This search goes through 10 crystals of space group P4/mmm, calculating one longitudinal speed of sound at a time with PET-OMat-S in UPET 0.3.1, until one comes within 0.1 km/s of 5.0 km/s.

Here are the candidates with their mean atomic mass, which is known in advance.

| candidate | mean atomic mass (u) |
|---|---|
| CdSnO2 | 65.78 |
| MgNbPt2 | 126.84 |
| TiTaCo2 | 86.67 |
| Al4Ni3Rh | 48.36 |
| Ti4Al3CoCu8 | 52.48 |
| HfRuN2 | 76.89 |
| CoIr | 125.58 |
| Mn2FeNi | 56.10 |
| Ba2TaAlO6 | 57.86 |
| NaLaAsI | 90.93 |

In earlier results for crystals of space group P4/mmm, the mean atomic mass and the longitudinal speed of sound mostly move in opposite directions, so a higher mean atomic mass points to a lower longitudinal speed of sound. This guides the choice.

A first calculation for Ba2TaAlO6 gives 6.3 km/s.

That is too high. Moving to a higher mean atomic mass, we take NaLaAsI, whose mean atomic mass is 90.93 u. Its result is 3.7 km/s.

From a linear estimate, a mean atomic mass of about 74.40 u should hit the target. Of the remaining crystals, HfRuN2 is closest at 76.89 u, and its result is 6.0 km/s.

Drawing a straight line through the previous two points, the target should be near a mean atomic mass of 82.99 u. The nearest remaining candidate is TiTaCo2, at 86.67 u, which gives 5.1 km/s.

The search ends here, as this crystal matches what we were looking for.